The question was at which biaxial strain in the (100) plane the volume per atom of Bi3SbTe5Se (Cm) reached 31.80 Å³, within 0.06 Å³. It was answered with PBE+D3(BJ) calculations in VASP. Runs were available for -3, -2, -1 and 0 %, and only for these.

A first run was made at -2 %. It gave 31.36 Å³. -1 % was run next and gave 31.78 Å³. It lay on the side indicated by physics, since stretching a crystal usually gives it more volume and the value so far had been too low. The search ended here, since the result was within the tolerance.